The aim is to find which of 11 films that contain oxygen has an electron affinity of 3.75 eV, within 0.09 eV. The electron affinity is calculated for one candidate at a time with PBEsol in the unnamed plane-wave code. The table below lists the mean nearest-neighbour distance of each candidate, taken from earlier calculations.

| candidate | crystal structure | film | mean nearest-neighbour distance (Å) |
|---|---|---|---|
| SiO2(10-11) | – | 14 Å, O at the surface | 1.5970 |
| RbReO4(001) | I4_1/a | 13.0 Å | 1.9279 |
| Si6SO11(10-11) | – | 14 Å, S at the surface | 1.6463 |
| Mg2ZnCdO4(11-20) | P3m1 | 5.0 Å | 1.9354 |
| SrSnO3(001) | Pnma | 5.7 Å | 2.0824 |
| SnO2(101) | rutile | 10.7 Å | 2.0301 |
| Li3AlGa2O6(010) | Cm | 4.6 Å | 1.7685 |
| AmRbO2F2(11-20) | R-3m | 4.2 Å | 2.1378 |
| Si6SeO11(10-11) | – | 14 Å, Se at the surface | 1.6706 |
| La2ScInO6(010) | P2_1/c | 8.5 Å | 2.1340 |
| ThZrTiO6(010) | Cm | 5.8 Å | 1.9475 |

The choice was guided by earlier results for films that contain oxygen, in which a larger mean nearest-neighbour distance mostly comes with a smaller electron affinity.

The first candidate is Si6SO11(10-11), with an electron affinity of 5.22 eV. Because the result is too high, RbReO4(001) is calculated next, as its mean nearest-neighbour distance of 1.9279 Å is larger. It gives 3.25 eV. Too low a value calls for a smaller mean nearest-neighbour distance. The next candidate, Li3AlGa2O6(010) with 1.7685 Å, gives 3.80 eV. Since the result agrees with 3.75 eV, this crystal is the one that was looked for.